Which of the 11 crystals that contain sulfur has a mean nearest-neighbour distance within 0.01 Å of 2.36 Å? I calculated the candidates in turn with SevenNet-0+D3(BJ), using SevenNet. Below, the candidates are listed with their mean atomic mass, known in advance.

\begin{tabular}{lr}
\hline
candidate & mean atomic mass (u) \\
\hline
WMoSe2S2 (P-6m2) & 83.6 \\
Bi3SbTe4S2 (Cm) & 132.3 \\
MgZn2S3 (I-4m2) & 41.9 \\
Zr2HfTiS8 (I-42m) & 55.4 \\
Al4TeSeS2 (R3m) & 47.3 \\
WMoS4 (P-6m2) & 68.0 \\
Bi2S3 (Pnma) & 102.8 \\
Mg2ZnCdSeS3 (Cm) & 50.2 \\
In4Se3S3 (P2/m) & 79.2 \\
ZrHfS4 (Pmmn) & 66.3 \\
ZrHfS4 (P-3m1) & 66.3 \\
\hline
\end{tabular}

The choice of the next candidate is guided by earlier results for crystals that contain sulfur, in which a higher mean atomic mass mostly coincided with a larger mean nearest-neighbour distance.

The first candidate is WMoSe2S2, with a calculated mean nearest-neighbour distance of 2.47 Å. Since the result is above the target, I chose a crystal with a lower mean atomic mass, namely ZrHfS4 (Pmmn) (66.3 u), which gave 2.56 Å. For ZrHfS4 (Pmmn), the outcome departed from the target instead of approaching it, indicating that the mean atomic mass is only a rough guide. Since the result is above the target, I chose a crystal with a lower mean atomic mass, namely Al4TeSeS2 (47.3 u), which gave 2.43 Å. The value is too high. Moving to a lower mean atomic mass, the next candidate was MgZn2S3, with 41.9 u, and it gave 2.36 Å. This crystal is therefore the one that was sought.